We look for the biaxial strain in the (010) plane that gives WMoTeS3 (Imm2) a volume per atom of 18.76 Å³, within 0.03 Å³, using PBE+D3(BJ) calculations in VASP 6.6.1. You may choose from -2.25, -1.5, -0.75 and 0 %, and no other settings are possible.

We start at 0 % and obtain 19.23 Å³. So far the result is too high, and it is known that stretching a crystal usually gives it more volume. The search therefore continues with -1.5 % and obtains 18.77 Å³. Since this is within the tolerance, no further runs are needed. In total the search took two runs.